Finding a target volume per atom among crystals that contain bismuth

Among 11 crystals that contain bismuth, I searched for one with a volume per atom within 0.60 Å³ of 14.82 Å³, calculating the candidates one at a time with MACE-MPA-0 in MACE 0.3.16.

Below, each candidate is listed with its known mean atomic mass.

```
candidate     structure  mean atomic mass (u)
ScBiO3            P-3m1                    60
InBiH6            Fm-3m                    41
AgBiSe2            R-3m                   119
InCu3PdBi         P-6m2                   103
ScBiSeO2           I4mm                    73
Ba2RuBiO6         Fm-3m                    68
SnBiSbTe4         I-4m2                   137
GaBiO3           I4/mcm                    65
BaNaZrBiO6       P4/nmm                    56
Ge2BiSbTeSe4         Cm                   102
Cd4Bi2O          I4/mmm                   126
```

Among crystals that contain bismuth, earlier results show that those with a higher mean atomic mass mostly have a larger volume per atom. I used this to guide the choice.

1. A first run for Cd4Bi2O gives 24.15 Å³.
2. Too high, so I looked for a lower mean atomic mass and took ScBiSeO2 (73 u). The result is 17.21 Å³.
3. A straight line through the last two results puts the target at a mean atomic mass of about 55 u. Of the remaining candidates, BaNaZrBiO6 comes closest (56 u), and it gives 15.15 Å³.

This crystal meets the target of 14.82 Å³, and I ended the search here.